Among 10 crystals that contain arsenic, the aim was to find one with an effective hole mass of 0.20 mₑ, within 0.05 mₑ. Each candidate was calculated separately with PBE in Quantum ESPRESSO.

Earlier calculations had given the minimum direct gap for each candidate, as shown in the following table.

| candidate | structure | minimum direct gap (eV) |
|---|---|---|
| Al2AsP | P3m1 | 1.8 |
| AlIn2As2P | Imm2 | 0.3 |
| Al3AsP2 | Pmn2_1 | 1.3 |
| Al3As2P | Imm2 | 1.6 |
| Al4SbAs2P | Pm | 0.7 |
| Sc2AsPO8 | I-4m2 | 3.9 |
| Tl3AsSe3 | R3m | 0.8 |
| Al5As4P | R3m | 1.9 |
| Zr4Co4Sb3As | P-43m | 1.3 |
| Al5Ga2As5P2 | R3m | 1.1 |

Since earlier results for crystals that contain arsenic mostly paired a larger minimum direct gap with a larger effective hole mass, this was used to decide which candidate to try. The search began with Al3As2P. Its effective hole mass came out as 0.27 mₑ. The value was too high. The next candidate therefore had a smaller minimum direct gap: Al3AsP2, with 1.3 eV, which gave 0.40 mₑ. The result for Al3AsP2 moved away from the target, against the rule of thumb, which showed that the minimum direct gap was not all that mattered. The search continued. Because the result was too high, the search turned to a smaller minimum direct gap. Al5Ga2As5P2, with a minimum direct gap of 1.1 eV, gave 0.22 mₑ. This matched the target of 0.20 mₑ, and the search was stopped.